The aim here is a minimum optical phonon frequency of 110.7 cm⁻¹ for LaAl2 (cubic Laves), to within 0.4 cm⁻¹, by adjusting the pressure. Each trial is a calculation with PBEsol in GPAW. The calculations can only be carried out at a fixed set of settings, namely 0, 1.5, 3, 4.5 and 6 GPa.

A first calculation at 4.5 GPa yields 112.7 cm⁻¹. That is too high, and a single run does not show which way to move, so a second run is made at 3 GPa. It gives 110.7 cm⁻¹. The target of 110.7 cm⁻¹ has now been reached closely enough, and the search finishes after two runs.